Which of the crystals of three elements has the band gap we want?

Among 9 crystals of three elements, the aim is one with a band gap of 1.9 eV, give or take 0.2 eV. The band gap is calculated with HISS in the unnamed code for one candidate after another. Before these calculations, the crystal structures had been relaxed with r2SCAN+rVV10.

The mean atomic mass of every candidate is already known and is listed below.

```
candidate          mean atomic mass (u)
ZnMoO4 (C2/c)                      37.6
SiHCl2 (P2_1/c)                    25.0
GePb3Se4 (C2/m)                   126.3
SnSb2Te4 (R-3m)                   124.7
GePb3Se4 (R-3m)                   126.3
GePb3Se4 (Pm)                     126.3
Ag2WSe4 (I-42m)                   102.2
In2Ge2Te5 (P-3m1)                 112.5
PdN2O6 (P2_1/c)                    25.6
```

A useful pattern holds for crystals of three elements in earlier results: a higher mean atomic mass mostly comes with a smaller band gap. A calculation for ZnMoO4 opens the search and yields 4.7 eV. Since the value is above the target, Ag2WSe4 follows, its mean atomic mass of 102.2 u being higher. It returns 1.8 eV. This crystal fits, and the search ends here.